The minimum direct gap is to be calculated with r2SCAN in GPAW 26.7.0, one crystal at a time, until one of 8 crystals that contain aluminium is found with a value of 0.8 eV, within 0.1 eV. All calculations start from structures that were relaxed earlier with rev-vdW-DF2. The following table lists the candidates with their mean atomic mass, which is known beforehand.

```
candidate  structure  mean atomic mass (u)
NbAlTe4         I222                 105.0
Al3B5N8         Pmm2                  15.4
AlGe2SbS5       P3m1                  50.5
AlGa2BN4       P-6m2                  29.2
AlB2N3          Fmm2                  15.1
AlB3As2N2       Pmm2                  29.7
AlBCO           P3m1                  16.5
AlB3PN3         Imm2                  16.6
```

In earlier results for crystals that contain aluminium, those with a higher mean atomic mass mostly had a smaller minimum direct gap. This trend is used to decide which candidate to try next.

AlB2N3 is calculated first, and its minimum direct gap is 2.8 eV. The value is too high. We move to a higher mean atomic mass and take NbAlTe4 (105.0 u), which gives 0.8 eV. That is within the tolerance, so this is the crystal the search was meant to find.